**Identifying a crystal with a given Fermi velocity among crystals with the Heusler structure that contain rhenium**

Which of 12 crystals with the Heusler structure that contain rhenium has a Fermi velocity of 1.683 ×10⁵ m/s, within 0.100 ×10⁵ m/s? The Fermi velocity is calculated for one candidate at a time with PBEsol in VASP 6.6.1. For each candidate, the volume per atom from earlier calculations is given in the table below.

```json
[
  {"candidate": "GaCo2Re", "volume per atom (Å³)": 12.23},
  {"candidate": "Co2ReSi", "volume per atom (Å³)": 11.68},
  {"candidate": "TiRe2Mo", "volume per atom (Å³)": 14.81},
  {"candidate": "Co2ReGe", "volume per atom (Å³)": 12.19},
  {"candidate": "Hf2ZnRe", "volume per atom (Å³)": 17.26},
  {"candidate": "Mn2ReSi", "volume per atom (Å³)": 11.60},
  {"candidate": "Fe2ReSi", "volume per atom (Å³)": 11.65},
  {"candidate": "Ta2RuRe", "volume per atom (Å³)": 15.71},
  {"candidate": "Ru2ReSi", "volume per atom (Å³)": 13.54},
  {"candidate": "Ni2ReSn", "volume per atom (Å³)": 13.62},
  {"candidate": "GaPt2Re", "volume per atom (Å³)": 15.03},
  {"candidate": "V2ReW", "volume per atom (Å³)": 13.85}
]
```

Earlier results for crystals with the Heusler structure that contain rhenium show a tendency for the Fermi velocity to be higher when the volume per atom is larger. This is used to guide the selection.

A first calculation for TiRe2Mo yields 4.200 ×10⁵ m/s. Because this is too high, the search moves to Co2ReSi, a crystal with a smaller volume per atom of 11.68 Å³. Its result is 1.563 ×10⁵ m/s. This is too low, so a crystal with a larger volume per atom comes next: Co2ReGe, whose volume per atom is 12.19 Å³. It gives 1.486 ×10⁵ m/s. With Co2ReGe, the value moves away from the target rather than toward it, showing that the volume per atom is not the only factor. The search goes on. With the result below the target, we continue with GaCo2Re, whose volume per atom is larger at 12.23 Å³. It gives 1.726 ×10⁵ m/s. This crystal is therefore the one that was sought, and the search ends after four runs.